We are looking among 8 crystals that contain rubidium for one with a maximum zone-centre phonon frequency without LO shift of 415.2 cm⁻¹, give or take 10.0 cm⁻¹. Candidates are calculated one by one with PBEsol in GPAW 26.7.0.

For reference, the known values of mean atomic mass are:

| candidate | structure | mean atomic mass (u) |
|---|---|---|
| Rb2HgSnTe4 | I-42m | 125 |
| RbLuO2 | R-3m | 73 |
| RbAgO | P4/nmm | 70 |
| RbYSeO | Pmm2 | 67 |
| RbTl2BiI6 | Fm-3m | 146 |
| Rb2PbCl6 | Fm-3m | 66 |
| RbInSe2 | R-3m | 90 |
| RbBiF4 | R-3m | 62 |

Earlier work on crystals that contain rubidium gives a useful rule of thumb: higher mean atomic mass, mostly lower maximum zone-centre phonon frequency without LO shift. That is what steers the next pick.

1. The first candidate is RbInSe2, and its maximum zone-centre phonon frequency without LO shift comes out at 185.2 cm⁻¹.
2. Since the value is too low, we try RbBiF4, which has a lower mean atomic mass of 62 u. Result: 421.5 cm⁻¹.

That matches the target of 415.2 cm⁻¹, and the search ends with this crystal.